**Target density among crystals of space group I4/mmm**

Among 10 crystals of space group I4/mmm, one with a density of 12.4 g/cm³ ± 0.3 g/cm³ is to be found. PBEsol calculations in GPAW are made for one candidate at a time. Already available for all candidates is the mean atomic mass, as listed below.

```
candidate	mean atomic mass (u)
SrLi2Ta2Se7	84.68
Ba2CuWO6	61.80
Sr2SnO4	51.14
MnBe12	12.54
Ba2ZnN2	73.61
Fe2NiPt	91.37
LaCo2C2	56.16
Zr2Cu	82.00
Hf2Cu	140.18
Ti2Cu	53.09
```

Among crystals of space group I4/mmm, a higher mean atomic mass has mostly been found together with a higher density in earlier results. The choice of the next candidate was guided by this. The first candidate is Zr2Cu, for which 7.3 g/cm³ is obtained. The value lies below the target, and a candidate with a higher mean atomic mass is taken: Hf2Cu (140.18 u), which gives 12.8 g/cm³. Too high a value is found, so the search moves to a lower mean atomic mass. For Fe2NiPt, with 91.37 u, 12.4 g/cm³ is obtained. The search is complete at this point. The crystal sought is this one, found after three runs.